## Selecting from crystals of three elements by minimum direct gap

The question is which of 8 crystals of three elements has a minimum direct gap of 1.5 eV, within 0.1 eV. The minimum direct gap is calculated for one candidate at a time with WC in FLEUR. The crystal structures had been relaxed with PBEsol beforehand. The following table lists the candidates with their previously known mean atomic mass.

| candidate | structure | mean atomic mass (u) |
|---|---|---|
| Al3AsP2 | P3m1 | 36 |
| NaCdCl3 | cubic perovskite | 48 |
| Ga2AsP | P3m1 | 61 |
| CeSnO4 | C2/c | 54 |
| GaAlSb2 | P-4m2 | 85 |
| Sc2AlN3 | C2/m | 26 |
| MgTiO3 | R3m | 24 |
| LaH2F | P6/mmm | 40 |

Among crystals of three elements, earlier results indicate that a higher mean atomic mass mostly goes with a smaller minimum direct gap. The search uses this as a guide.

The first calculation concerns NaCdCl3. Its minimum direct gap comes out at 2.6 eV.

Because the result lies above the target, the choice falls on a crystal with a higher mean atomic mass, namely GaAlSb2 (85 u). The calculated value is 0.5 eV.

A straight line through the last two results puts the target at a mean atomic mass of about 67 u. Of the remaining candidates, Ga2AsP comes closest (61 u), and it gives 0.8 eV.

The result lies below the target. Moving to a lower mean atomic mass, the next candidate is CeSnO4 (54 u), which gives 1.9 eV.

This concludes the search without a suitable crystal. The computed values, read together with the search rule, indicate that the wanted mean atomic mass lies between 54 u and 61 u. The list of untried candidates contains none in that range. The nearest result was 1.9 eV, found for CeSnO4.